## A target ionisation energy among films that contain phosphorus

Sought: a crystal among 10 films that contain phosphorus with an ionisation energy of 5.93 eV, to within 0.03 eV. Calculations use PBEsol in Quantum ESPRESSO 7.5, one candidate after another.

Earlier calculations supply the band gap for all candidates, which are listed here.

| candidate | crystal structure | film | band gap (eV) |
|---|---|---|---|
| AlP(11-20) | wurtzite | 17.4 Å | 1.722 |
| In2PN(11-20) | P3m1 | 5.7 Å | 0.592 |
| Ga2InSbP2(11-20) | P3m1 | 6.1 Å | 0.212 |
| Al2AsP(11-20) | R3m | 11.8 Å | 0.988 |
| AlGaAsP(11-20) | – | 8 Å, As at the surface | 0.983 |
| Al2In3P5(100) | I-4m2 | 4.0 Å | 1.591 |
| Al2PN(11-20) | R3m | 3.5 Å | 2.641 |
| Ga3As2P(100) | I-4m2 | 7.9 Å | 0.941 |
| GaBP2(11-20) | P3m1 | 3.5 Å | 1.212 |
| In3As2P(100) | Imm2 | 4.3 Å | 1.575 |

Within films that contain phosphorus, band gap and ionisation energy mostly rise together in earlier results, with a larger band gap giving a higher ionisation energy. This guides which candidate comes next.

Calculated first, GaBP2(11-20) gives an ionisation energy of 5.60 eV. The value falls short, so the next candidate has a larger band gap: AlP(11-20) (1.722 eV), giving 5.68 eV. Too low, so the search moves to a larger band gap. Al2PN(11-20), at 2.641 eV, gives 5.93 eV. It is therefore the crystal that was sought, and no further candidates need checking.